## Finding a chosen volume per atom among crystals that contain selenium

Which of 14 crystals that contain selenium has a volume per atom of 23.2 Å³, within 0.4 Å³? The volume per atom is calculated for one candidate at a time. The calculations use r2SCAN in VASP. No calculation is needed for the mean atomic mass. It is known for every candidate, as listed.

| candidate | structure | mean atomic mass (u) |
|---|---|---|
| Cd2SeS | R3m | 84 |
| In3AgSe2N2 | P-4m2 | 80 |
| Zn2InAgSe4 | I-42m | 84 |
| MgZnCd2Se4 | Imm2 | 79 |
| NaAsSe2 | R-3m | 64 |
| GaInSeS | Pmn2_1 | 74 |
| GeSe2O6 | P2_1/c | 36 |
| Mg3ZnSe2S2 | Cmm2 | 45 |
| Cd3Te2Se | C2/m | 112 |
| LaY2BiSe4 | P4/mmm | 105 |
| AlCuSe2 | I-42d | 62 |
| GeBi2Te3Se | Imm2 | 136 |
| Cd6SeS5 | Cm | 76 |
| Cs2Y2Hg2Se5S | Amm2 | 106 |

Among crystals that contain selenium, a higher mean atomic mass mostly goes with a larger volume per atom. Earlier results show this. We use it to pick the next candidate. GaInSeS is calculated first. The result is 24.4 Å³. Too high. The next candidate needs a lower mean atomic mass. That is NaAsSe2, at 64 u. Its result is 23.0 Å³. The value lies within the tolerance. The crystal we wanted has been found.